# Searching elemental crystals for a target shear modulus

The task is to find, among 15 elemental crystals, one with a shear modulus of 63.44 GPa within 6.00 GPa. Candidates are calculated one after another using PBE in VASP 6.6.1. Earlier calculations have already provided the volume per atom for all the candidates, which are listed here.

| candidate | volume per atom (Å³) |
|---|---|
| W (Pm-3n) | 16.413 |
| Os (hcp) | 14.273 |
| Ge (Ia-3) | 21.945 |
| Si (R-3) | 18.209 |
| Zr (P6/mmm) | 23.128 |
| Ag (P6_3/mmc) | 17.840 |
| Ag (hcp) | 17.890 |
| Co (hcp) | 10.827 |
| Te (P3_121) | 35.059 |
| Rh (fcc) | 14.035 |
| Te (P3_221) | 35.053 |
| Sb (R-3m) | 31.773 |
| Si (Pm-3m) | 16.213 |
| Ir (hcp) | 14.581 |
| Ba (bcc) | 63.081 |

To guide the choice, we rely on earlier results for elemental crystals: where the volume per atom is larger, the shear modulus is mostly lower. Our first candidate, W, gives 135.80 GPa. The value lies above the target, and the next choice is therefore Sb, with a larger volume per atom of 31.773 Å³. Its result is 23.62 GPa. A linear estimate from the last two results suggests a volume per atom of about 26.321 Å³. Among those left, Zr is nearest, with 23.128 Å³. Its result is 44.79 GPa. Since the value is too low, we try Si (R-3), whose volume per atom is smaller at 18.209 Å³. The result is 62.59 GPa. This time the target is met: Si (R-3) gives 62.59 GPa. In total, four runs were needed.